At what strain along [110] under uniaxial stress does the volume per atom of AlN (rock salt) reach 8.01 Å³, within 0.01 Å³? Calculations with HSE06 in VASP 6.6.1 answer this. Only a limited set of settings is available. It consists of -3, -2, -1 and 0 %.

First try: 0 %. This gives 8.19 Å³.

We know that stretching a crystal usually gives it more volume. The current value is too high. This points to -2 % as the next setting. The result is 8.07 Å³.

Next comes a linear estimate. The last two runs point to about -3.0 %. At -3 %, the closest setting, the result is 8.02 Å³.

This is close enough to 8.01 Å³. The answer is -3 %, with 8.02 Å³, after three runs.

Here are the runs, in the order in which they were carried out.

| strain (%) | volume per atom (Å³) |
|---|---|
| 0 | 8.19 |
| -2 | 8.07 |
| -3 | 8.02 |